The band gap across crystals that contain phosphorus and the search for a chosen value

The aim is to identify, among 11 crystals that contain phosphorus, one with a band gap of 5.8 eV within 0.2 eV, and to this end the candidates are calculated one at a time with PBE in ABINIT 10.8.3. The crystal structures used in these calculations had previously been relaxed with LDA.

The mean atomic mass of each candidate is already known and is listed in the table below.

| candidate | structure | mean atomic mass (u) |
|---|---|---|
| RbGaCuP2 | P-4m2 | 56 |
| In3AsPN | P3m1 | 77 |
| In2AsP | P3m1 | 84 |
| AlPO4 | C222_1 | 20 |
| B3SbAsP | Imm2 | 43 |
| Al2Ga2InP5 | Imm2 | 46 |
| In3SbAsP | Imm2 | 95 |
| AlB3P4 | P-43m | 23 |
| AlGaP2O8 | C2 | 24 |
| In3AsP2 | P6_3mc | 80 |
| AlP | wurtzite | 29 |

Among crystals that contain phosphorus, a higher mean atomic mass has mostly gone together with a smaller band gap in earlier results, which provides a guide for the search.

The search begins with AlGaP2O8, whose band gap comes out as 5.2 eV. Since this is too low, a crystal with a lower mean atomic mass is taken next: AlPO4, with a mean atomic mass of 20 u, which gives 5.8 eV. The search therefore ends with this crystal, which matches the target of 5.8 eV after two runs.